Among 15 crystals of space group P3m1 that contain phosphorus, the aim is to find one with a maximum zone-centre phonon frequency without LO shift of 671 cm⁻¹, within 20 cm⁻¹. The maximum zone-centre phonon frequency without LO shift is calculated with PET-MAD-S 1.6 in UPET, one candidate at a time.

Previous calculations have determined the bulk modulus of all candidates. The table gives these results.

```
candidate    bulk modulus (GPa)
Al2InPN2                 123.60
TaNbMoP3                 175.54
AlGa3Sb2P2                62.89
Ga2InSbP2                 59.25
AlIn5As2P4                58.76
K2Ge2SbP                  32.51
GaIn5P6                   66.70
Ga8Sb3As2P3               61.85
Ga3P2N                   100.76
Ga5InP6                   75.36
HgSnPN                    70.81
LuZnAgP2                  90.75
Al4PN3                   153.09
In4SbAs2P                 54.53
Ga3As2P                   67.42
```

Earlier work on crystals of space group P3m1 that contain phosphorus links the bulk modulus to the maximum zone-centre phonon frequency without LO shift. Where the bulk modulus is higher, the maximum zone-centre phonon frequency without LO shift is mostly higher as well. This guides the selection.

The search starts with K2Ge2SbP, which gives 299 cm⁻¹.

The result is below the target. Moving to a higher bulk modulus leads to Ga3P2N, whose bulk modulus is 100.76 GPa. The calculation gives 590 cm⁻¹.

Fitting a straight line through the last two results points to a bulk modulus of about 119.76 GPa. Al2InPN2 is the closest candidate left, at 123.60 GPa, and gives 730 cm⁻¹.

The search ends without a match. The results so far and the rule that guided the search put the bulk modulus of the wanted crystal between 100.76 GPa and 123.60 GPa. None of the untried candidates falls in that range. The closest result was that of Al2InPN2, at 730 cm⁻¹.